## Finding the strain along [100] under uniaxial stress that gives LaTaO4 (Cmc2_1) a chosen uniaxial stress

At what strain along [100] under uniaxial stress does the uniaxial stress of LaTaO4 (Cmc2_1) come to 8.241 GPa, give or take 0.800 GPa? This search answers the question with SevenNet-0+D3(BJ) calculations run in SevenNet 0.13.0. Runs are available at -3, -1.5, +1.5 and +3 % and at no other settings.

We begin at +1.5 % and obtain 4.260 GPa. The value obtained so far is too low. Since more stretching needs more tensile stress, the next run uses +3 %, which gives 8.317 GPa. The result is close enough to the target of 8.241 GPa, and no further runs are needed. By interpolation, the setting for exactly 8.241 GPa lies at about +2.97 %.